Which share of S replaced by Te gives WMoSe2S2 (Pm) the formation energy I want

To find the share of S replaced by Te at which the formation energy of WMoSe2S2 (Pm) comes to -0.76 eV/atom, give or take 0.02 eV/atom, I did a series of r2SCAN+D3(BJ) runs in GPAW 26.7.0. Runs are possible at 0, 25, 50, 75 and 100 % and at no other settings.

First run: 50 %, result -0.65 eV/atom. Since the result is too high and I could not yet tell which way to move, I tried 100 %: -0.45 eV/atom. By a straight line through the two latest results the target lies at about 22 %. At 25 %, the closest available, I get -0.75 eV/atom. That is within the tolerance, so the search ends here.